Among 12 crystals that contain molybdenum, we look for one with a formation energy of -0.18 eV/atom, within 0.03 eV/atom, calculating the formation energy with rev-vdW-DF2 in VASP for one candidate at a time.

Earlier calculations give the mean nearest-neighbour distance for every candidate, as summarised in the following table.

```
candidate   structure  mean nearest-neighbour distance (Å)
WMoBi2Br2       P-6m2                                 2.79
WMo3Te4Se4         Pm                                 2.61
ZrMoTe3Se          Pm                                 2.72
WMoTe4           Pmmn                                 2.73
HfMoPb2S4       P-6m2                                 2.57
WMoN2           P-3m1                                 2.16
MoSn3Se8         Pmm2                                 2.69
Mo4Te3Se5        P3m1                                 2.59
NbMo3Se3S5       P3m1                                 2.47
WMoSn2Se8        Imm2                                 2.65
MoSnSe4         P-6m2                                 2.66
TaMoSe4            Cm                                 2.56
```

Among crystals that contain molybdenum, a larger mean nearest-neighbour distance has mostly gone together with a higher formation energy in earlier results. This trend guides which candidate we try next. For TaMoSe4, the first candidate, we obtain -0.74 eV/atom. The value lies below the target, so we move to WMoBi2Br2, whose larger mean nearest-neighbour distance of 2.79 Å should help. It gives 0.25 eV/atom. A linear estimate from the two latest results points to a mean nearest-neighbour distance around 2.69 Å, and MoSn3Se8 (2.69 Å) is the nearest candidate still left. It gives -0.20 eV/atom. This is close enough to -0.18 eV/atom to satisfy the tolerance, and we take this crystal as the result.